## Search over pressure for a target birefringence in SrBiSbO6 (P312)

At which pressure does the birefringence of SrBiSbO6 (P312) come to -0.240, within 0.003? Calculations with PBEsol in VASP give the answer. Keep in mind that runs exist for 5, 10, 15 and 20 GPa only.

The search begins with a run at 15 GPa. The result is -0.220. The result is above the target. A single run does not tell us the direction, so a second one follows at 20 GPa, giving -0.206. Drawing a straight line through the last two results, we expect the target at about 7.9 GPa. The run at 10 GPa, the nearest setting we can use, gives -0.238. Since this is within the tolerance, the search is complete.